The lattice parameter a of HgH3CSO3 (C2/c) was to be brought to 14.72 Å, within 0.02 Å, by choosing the pressure. Each run used rVV10 in the unnamed code. Runs were possible only at 0, 1.5, 3, 4.5 and 6 GPa.

At 3 GPa, the first run gave 14.46 Å. The value so far was too low. Since pressure usually shortens the lattice parameters, the next run used 1.5 GPa, which gave 14.58 Å. From a straight line through the last two points, the target lay at about −0.3 GPa. A run at the nearest available setting, 0 GPa, returned 14.73 Å. The result fell inside the tolerance, so no further runs were made. The search took three runs.